Goal: an ionisation energy of 7.558 eV (tolerance 0.100 eV) among 13 single layers. Method: PBE in VASP, one candidate per run. Structural relaxation was done separately, with PBEsol, before these runs.

The table below gives the band gap of each candidate, taken from earlier calculations.

```json
[
  {"candidate": "MnBr2", "band gap (eV)": 1.40},
  {"candidate": "Mo3Se2S4", "band gap (eV)": 1.73},
  {"candidate": "CdGeBr6", "band gap (eV)": 1.61},
  {"candidate": "Zr8TeSe3S12", "band gap (eV)": 0.49},
  {"candidate": "NaBiCl4", "band gap (eV)": 2.86},
  {"candidate": "GeSnSb4Te6Se2", "band gap (eV)": 0.54},
  {"candidate": "NbSeSI2", "band gap (eV)": 1.37},
  {"candidate": "ZnWO4", "band gap (eV)": 3.59},
  {"candidate": "ZrTiSnSe6", "band gap (eV)": 0.22},
  {"candidate": "GaInS2", "band gap (eV)": 2.14},
  {"candidate": "SbBrO", "band gap (eV)": 1.74},
  {"candidate": "SbP", "band gap (eV)": 0.27},
  {"candidate": "GaSe", "band gap (eV)": 2.11}
]
```

I guide the choice by a trend seen in earlier results for single layers: those with a larger band gap mostly have a higher ionisation energy. My first calculation was for ZrTiSnSe6. It gave 5.543 eV. To bring the value up, I picked GaInS2, with a larger band gap (2.14 eV), and got 6.332 eV. Since the value falls short of the target, I took ZnWO4, whose band gap is larger at 3.59 eV. The result was 7.604 eV. With this result inside the tolerance, I have found the crystal, after three runs.